At which biaxial strain in the (10-10) plane does the minimum direct gap of MgCdSn2O6 (R3) come to 1.671 eV, within 0.010 eV? We answer this with PBEsol+D3 calculations in SIESTA. The crystal structures were relaxed beforehand with PBEsol. The search is limited to the settings -0.75, 0, +0.75 and +1.5 %.

A run at 0 % comes first. It returns 1.752 eV. The result exceeds the target. We need a second point to see the trend. At +0.75 %, the value is 1.701 eV.

The linear estimate from the last two runs is about +1.19 %. We run the nearest setting, +1.5 %. The result is 1.647 eV. The target 1.671 eV lies between the results for +0.75 % and +1.5 %. No setting exists between these two. Neither result is within the tolerance. The best available is +1.5 %, giving 1.647 eV. A line through both results meets the target at roughly +1.17 %.